At which share of Mo replaced by W does the ionisation energy of MoSe2 (single layer) come to 5.31 eV, within 0.01 eV? We find out with HSE06@PBE in GPAW 26.7.0. PBEsol provides the relaxed structures. The calculations here start from them. Our data set gives results at 0, 25, 50, 75 and 100 % only.

We start at 100 %. The result is 5.23 eV. With the first run placed at the extreme end of the range and its result too low, the search could only move in one direction. 75 % was therefore tried next, giving 5.27 eV. We draw a straight line through the last two results. It hits the target near 50 %. We run at 50 %, the closest setting, and get 5.31 eV. We are within the tolerance now, and the search stops after three runs.